This search seeks the biaxial strain in the (0001) plane for which the band gap of Ga3InS4 (P3m1) equals 2.20 eV within 0.03 eV. All runs are HSE06@PBE calculations in GPAW 26.7.0. The structures were not relaxed with the method used here but with r2SCAN+D3(BJ). Only the settings -1, 0, +1 and +2 % are available for calculation.

At −1 %, the first run yields 2.25 eV. A value that is too high at the end of the range leaves only one direction open. This was the case for the first run. The next run used 0 %. The calculation gave 2.18 eV. This is within the tolerance. The search is complete.